## Screening point defects in crystals that contain tungsten for a given change in volume per atom

Which of 11 point defects in crystals that contain tungsten has a change in volume per atom of −1.19 %, within 0.20 %? To answer this, I calculated the change in volume per atom of one candidate after another with rev-vdW-DF2 in VASP.

The table below gives the distance to the site's neighbours of every candidate, taken from earlier calculations.

| candidate | crystal structure | defect | mean distance to neighbours (Å) |
|---|---|---|---|
| WMoTe3S | P3m1 | 8.33% Sb | 2.7767 |
| W5Te4Se2S4 | Cm | 10% Sb | 2.7254 |
| TaWSe2S2 | P3m1 | 12.5% P | 2.4269 |
| NbWTeSe3 | P3m1 | Sb-doped, −1% biaxial strain in the (0001) plane, cell of 24 atoms | 2.7710 |
| WMoTe2Se2 | Pm | 25% I | 2.8546 |
| W2Te3S | P3m1 | I-doped, cell of 24 atoms | 2.7904 |
| TaWSe4 | P-3m1 | Cl-doped, cell of 36 atoms | 2.5341 |
| W2Se3S | P3m1 | Sb-doped, cell of 24 atoms | 2.7847 |
| W4Te3Se5 | Cm | 20% P | 2.4046 |
| W3MoTe4Se4 | Pm | 25% Br | 2.6197 |
| ZrWTeSe3 | P-3m1 | 16.7% In | 2.7794 |

In earlier results for point defects in crystals that contain tungsten, the ones whose distance to the site's neighbours is larger mostly have a change in volume per atom that is larger. This trend, which I apply only within point defects in crystals that contain tungsten, guided the choice.

1. The first candidate is Cl-doped TaWSe4, whose change in volume per atom comes out as −0.51 %.
2. Since the result exceeds the target, the next candidate has a smaller distance to the site's neighbours. I took TaWSe2S2 with 12.5% P (2.4269 Å) and obtained −0.08 %.
3. The result of TaWSe2S2 with 12.5% P departs from the expected trend and moves away from the target, so more than the distance to the site's neighbours is involved. The search went on. To bring the result down, I turned to W4Te3Se5 with 20% P, which has a smaller distance to the site's neighbours of 2.4046 Å. Its result is −1.20 %.

That is within the tolerance of the target, and I stopped the search at this crystal.